**Screening crystals that contain scandium for a target band gap**

The question is which of 16 crystals that contain scandium has a band gap of 4.45 eV, within 0.20 eV. The band gap is calculated with PBE in CP2K, one candidate after the other.

Each candidate's mean atomic mass is already known. It is listed below.

| candidate | structure | mean atomic mass (u) |
|---|---|---|
| ScNb | P-3m1 | 69 |
| Sc2SiSnO7 | Cm | 32 |
| LaScO3 | P-6m2 | 46 |
| Sc4Al3Cu | Im-3m | 41 |
| Sc2Al3BiO9 | Cmmm | 35 |
| KScTeS | R3m | 61 |
| ScAlO3 | R-3 | 24 |
| Sc2TiGeO7 | Cm | 29 |
| La2ScTaO7 | Cmmm | 56 |
| ScFeGe | P-62m | 58 |
| ScCuW2O8 | P2 | 50 |
| CsRbScInF6 | F-43m | 49 |
| ScInO3 | R-3c | 42 |
| Sc2AlN3 | I4/mmm | 26 |
| ScGa | CsCl type | 57 |
| ScTaPb2S6 | C2/m | 83 |

The choice follows a trend seen in earlier results for crystals that contain scandium. When the mean atomic mass is higher, the band gap is mostly smaller.

First candidate: ScFeGe. Result: 0.00 eV. Below the target, so we move to a lower mean atomic mass. Sc2AlN3 has 26 u and gives 0.29 eV. This falls short. The next candidate, ScAlO3, has a lower mean atomic mass of 24 u. Its result is 4.36 eV. The search is complete. This is the crystal it was looking for.